To find which of 8 crystals of space group Imm2 reaches a minimum direct gap of 0.876 eV within 0.200 eV, candidates are calculated in turn with G0W0@PBE in VASP. All crystals were first relaxed with PBEsol, and the calculations were then performed on the relaxed structures.

Each candidate's mean atomic mass, which is already available, is given in the table below.

| candidate | mean atomic mass (u) |
|---|---|
| GaIn2P3 | 65.38 |
| AlB2P3 | 23.59 |
| LaScAl2O6 | 33.38 |
| LiNO2 | 13.24 |
| Ga3SbAsP | 72.80 |
| KNO2 | 21.28 |
| SiGe | 50.36 |
| NaNO2 | 17.25 |

Among crystals of space group Imm2, a higher mean atomic mass has mostly gone together with a smaller minimum direct gap in earlier results, and the search uses this as a guide. The first calculation, for LiNO2, yields a minimum direct gap of 5.691 eV. As the result exceeds the target, we turn to a crystal with a higher mean atomic mass, namely SiGe (50.36 u), which yields 0.964 eV. The result falls within the tolerance, so this crystal is the one sought, found after two runs.